Using LDA in VASP 6.6.1, I searched for the share of Y replaced by Sc at which Y3AlGaIn3N8 (Cm) has a density of 6.551 g/cm³, with a tolerance of 0.020 g/cm³. For this part of the report, the only settings that could be modelled were 0, 33.3, 66.7 and 100 %.

A first run was made at 33.3 %, and the result is 6.912 g/cm³. This is too high. One result is not enough to tell which way to move, so a second run was done at 0 %, and it gives 7.058 g/cm³. The change was in the wrong direction, so the next setting was 66.7 %, on the other side. The result is 6.731 g/cm³. Since the last step did not go far enough, the next run was at 100 %, further on. The result is 6.562 g/cm³. This is within the tolerance, so the search ended here.